### Search among crystals of two elements for a target formation energy

The question addressed was which of 11 crystals of two elements would have a formation energy of -1.60 eV/atom with a tolerance of 0.10 eV/atom. Calculations with PBE+D3 in Quantum ESPRESSO 7.5 were performed on one candidate at a time.

The table below gives the volume per atom of every candidate, as known from previous calculations.

\begin{tabular}{lrr}
\hline
candidate & structure & volume per atom (Å³) \\
\hline
SiO2 & P3\_221 & 12.79 \\
SiO2 & rutile & 7.93 \\
ZnAl & WC type & 15.32 \\
GeO2 & I4\_1/amd & 10.70 \\
HgTe & rock salt & 27.82 \\
SiO2 & P4\_12\_12 & 14.16 \\
HgTe & NiAs type & 28.37 \\
GeO2 & P3\_121 & 13.82 \\
BaIn2 & P4/nmm & 34.10 \\
AlIn & WC type & 21.75 \\
Sb2Te3 & R-3m & 32.45 \\
\hline
\end{tabular}

For crystals of two elements, previous results indicated that the volume per atom and the formation energy mostly rose together, those with a larger volume per atom having a higher formation energy. This informed the selection.

1. HgTe (rock salt) was calculated first, and its formation energy was found to be -0.03 eV/atom.
2. The value lay above the target, so the search moved to a smaller volume per atom. For ZnAl, with 15.32 Å³, the calculation gave 0.03 eV/atom.
3. Contrary to the rule of thumb, the calculation for ZnAl led away from the target. The volume per atom was therefore not a complete guide. Being too high, the result led to the choice of SiO2 (rutile), a crystal with a smaller volume per atom of 7.93 Å³, which yielded -2.69 eV/atom.
4. A straight line through the last two results put the target at a volume per atom of about 10.89 Å³. Of the candidates left, GeO2 (I4_1/amd) came nearest, at 10.70 Å³, and it gave -1.61 eV/atom.

This crystal matched the target of -1.60 eV/atom, and the search ended after four runs.